At which biaxial strain in the (001) plane does the volume per atom of Ba2YInSe5 (Cmc2_1) come to 32.59 Å³, within 0.08 Å³? Calculations with PET-OMat-S in UPET 0.3.1 answer the question. The data set contains runs at 0, +1.5, +3 and +4.5 % only.

The first run, at 0 %, gives 31.07 Å³. The current value is too low, and stretching a crystal usually gives it more volume. The search therefore continues with +1.5 %, where it finds 31.55 Å³. A straight line through the last two runs reaches the target at about +4.8 %. The nearest available setting is +4.5 %, which gives 32.59 Å³. The target, 32.59 Å³, is reached within the tolerance, and the search stops.